# AlGaIn2O6 (Cm): setting the volume per atom by way of the biaxial strain in the (001) plane

We want the biaxial strain in the (001) plane at which AlGaIn2O6 (Cm) has a volume per atom of 12.57 Å³, give or take 0.02 Å³. To find it we run PBE calculations with the unnamed plane-wave code. Now, runs can be done at 0, +1, +2 and +3 %, but not at any other setting.

First we try 0 %. That gives 12.23 Å³. What we have so far is too low. Physics helps here: stretching a crystal usually gives it more volume. Following that, the next setting is +2 %, and it gives 12.56 Å³. That does it: at +2 % we get 12.56 Å³, which meets the target of 12.57 Å³, after two runs.